### A crystal with the wanted shortest interatomic distance among crystals of space group Cmcm

Using the unnamed code with PBEsol, candidates among 11 crystals of space group Cmcm are calculated one by one until one has a shortest interatomic distance of 2.466 Å, within 0.050 Å.

For each candidate the table gives the mean atomic mass, which is known beforehand.

```
candidate,mean atomic mass (u)
InSb,118.3
HfGe2,107.9
TlBr,142.1
Ti3O5,27.9
Cr3C2,36.0
Ga,69.7
ScSi,36.5
SrPb,147.4
Rb2PdP2,67.9
Si,28.1
TlCl,119.9
```

Earlier results for crystals of space group Cmcm show that those with a higher mean atomic mass mostly have a larger shortest interatomic distance. This guides the choice.

1. First candidate: SrPb, with a shortest interatomic distance of 3.093 Å.
2. The result is above target. Next comes Ga, whose mean atomic mass is lower at 69.7 u, and it gives 2.481 Å.

Search ends at Ga, which gives 2.481 Å.